The aim of this numerical experiment is to find, among 8 crystals that contain oxygen, one whose effective electron mass is 0.47 mₑ within 0.01 mₑ. The effective electron mass is calculated with PBEsol+U in SIESTA, one candidate at a time. The crystal structures were taken from an earlier relaxation with LDA. Earlier calculations provide the band gap for every candidate, and these values are collected in the table below.

| candidate | band gap (eV) |
|---|---|
| SrTiSeO2 (Pmm2) | 1.62 |
| CaTiSeO2 (Pmm2) | 1.65 |
| NbInPb2O6 (P4/mmm) | 0.92 |
| MgP2O6 (C2/m) | 5.13 |
| BaTiO3 (cubic perovskite) | 2.20 |
| Li2TaSbO6 (R3) | 3.11 |
| InPb2SbO6 (P4/mmm) | 0.65 |
| TaSbO5 (Pm) | 1.20 |

Among crystals that contain oxygen, a larger band gap has in earlier results mostly gone together with a larger effective electron mass. The search uses this to decide which candidate to try.

The first candidate is BaTiO3, for which the effective electron mass comes out as 0.62 mₑ.

To bring the value down toward the target, a crystal with a smaller band gap is chosen next: InPb2SbO6, at 0.65 eV, which gives 0.31 mₑ.

The straight line through the last two results hits the target near 1.45 eV in band gap. Of the crystals left, SrTiSeO2 is nearest, with 1.62 eV. It comes out at 0.54 mₑ.

From the last two results on a straight line, the target lies at about 1.32 eV in band gap. The run on TaSbO5 (1.20 eV) gives 0.47 mₑ.

With this value inside the tolerance, the crystal sought has been found, and the search ends after four runs.